A target maximum zone-centre phonon frequency without LO shift among crystals of space group R-3m that contain silicon

Which of 8 crystals of space group R-3m that contain silicon has a maximum zone-centre phonon frequency without LO shift of 358.3 cm⁻¹, within 1.0 cm⁻¹? To find out, we run r2SCAN calculations in the unnamed code, one candidate per run.

The table below lists the bulk modulus of each candidate, known from earlier calculations.

| candidate | bulk modulus (GPa) |
|---|---|
| ZrMoSi2 | 145.5 |
| ZrNbSi2 | 133.7 |
| HfNbSi2 | 137.5 |
| TiTaSi2 | 139.4 |
| SiGe | 84.5 |
| SrSi2 | 60.6 |
| SiSn | 56.1 |
| ZrTaSi2 | 138.9 |

Here is what guides the choice: among crystals of space group R-3m that contain silicon, a higher bulk modulus mostly goes with a lower maximum zone-centre phonon frequency without LO shift, going by earlier results.

1. Starting with TiTaSi2, we get a maximum zone-centre phonon frequency without LO shift of 383.7 cm⁻¹.
2. The result exceeds the target, and the search turns to a higher bulk modulus. The choice is ZrMoSi2, at 145.5 GPa, which yields 358.2 cm⁻¹.

That matches 358.3 cm⁻¹, so the search ends here after two runs.